Target: a mean nearest-neighbour distance of 2.236 Å for GeS2 (P4_2/nmc), within 0.002 Å, to be reached by adjusting the biaxial strain in the (001) plane. Runs use PBE+D3(BJ) in VASP 6.6.1. Runs are possible only at -4.5, -3, -1.5 and 0 %.

A first calculation at -3 % yields 2.226 Å. Current result too low, and stretching a crystal usually moves its atoms apart, so the search moves to -1.5 %. Result: 2.237 Å. Close enough to 2.236 Å, and the search stops here.